### Finding the pressure that gives SrHfAl2O6 (R32) a target density

Our aim is a density of 7.089 g/cm³ for SrHfAl2O6 (R32), within 0.030 g/cm³. The setting to vary is the pressure, and each run is a PBEsol calculation in Quantum ESPRESSO. Runs can be done at 0, 4, 8 and 16 GPa, but not at any setting in between or beyond.

Our starting point is 0 GPa, which gives 6.803 g/cm³.

Physics helps here: pressure raises the density. As the current value is too low, we move to 8 GPa. The result is 7.077 g/cm³.

That falls close enough to 7.089 g/cm³, and the search is done.